**Which of the crystals of two elements has the wanted density**

The density of 13 crystals of two elements is not yet known. One with 5.6 g/cm³, within 0.3 g/cm³, is wanted. They are calculated one at a time with PBE in VASP 6.6.1.

The mean atomic mass of each candidate is already known:

| candidate | structure | mean atomic mass (u) |
|---|---|---|
| NaTa2 | P6_3/mmc | 128.30 |
| PdB3 | R-3m | 34.71 |
| MnSb | NiAs type | 88.35 |
| BaBr | zinc blende | 108.62 |
| Zr3Cl2 | R-3c | 68.91 |
| Ge3P4 | I-43d | 48.83 |
| B3P | Cu3Au type | 15.85 |
| TiH6 | P6/mmm | 7.70 |
| WBi2 | fluorite | 200.60 |
| Ge3I | Amm2 | 86.20 |
| Al4Cl | Im-3m | 28.68 |
| SiB | Cmcm | 19.45 |
| TiTl | WC type | 126.12 |

Among crystals of two elements, those with a higher mean atomic mass mostly have a higher density. Earlier results show this. The search uses it. The first calculation, for TiTl, gives 9.9 g/cm³. Since this exceeds the target, the search moves to a lower mean atomic mass. Zr3Cl2 has 68.91 u and gives 5.7 g/cm³. This crystal meets the target of 5.6 g/cm³. The search stops here.